Screening crystals that contain selenium for a given band gap

This section describes a search among 11 crystals that contain selenium for a band gap of 0.783 eV, within a tolerance of 0.100 eV. Each candidate was calculated in turn with r2SCAN as implemented in VASP. The crystal structures used here had been relaxed beforehand with HSE06+D3.

We list below the mean atomic mass of all candidates, which is known beforehand.

```
candidate       structure  mean atomic mass (u)
Bi4Sb2Te3Se4S2        P-1                 122.8
H4SeCN2           P-42_1m                  15.4
Bi3SbTe4Se2            Pm                 141.7
Mg2Al2Se5           P-3m1                  55.3
Al2Se5               C2/m                  64.1
Al2Cd2Se5           P-3m1                  74.8
Ca2Al2Se5           P-3m1                  58.8
Bi2TeSeS             C2/m                 131.3
Bi3Sb3Te3Se4S2         P1                 117.0
AsSe2                  C2                  77.6
H4SeCN2            Pmc2_1                  15.4
```

For crystals that contain selenium, earlier results indicate that the band gap is mostly smaller where the mean atomic mass is higher. The choice of candidates follows this trend.

For the first candidate, Bi3SbTe4Se2, the calculation yields a band gap of 0.412 eV.

This is below the target, so we turned to Bi4Sb2Te3Se4S2, whose mean atomic mass of 122.8 u is lower. Its result is 1.007 eV.

The linear estimate based on the last two results is a mean atomic mass of about 129.9 u. We therefore calculated Bi2TeSeS, whose mean atomic mass of 131.3 u is the closest among those left, and obtained 0.636 eV.

The search did not yield a suitable crystal for the target of 0.783 eV. Based on the values obtained and the rule used to choose candidates, such a crystal should have a mean atomic mass between 122.8 u and 131.3 u. There is no untried candidate in this range. The nearest value was that of Bi2TeSeS, 0.636 eV.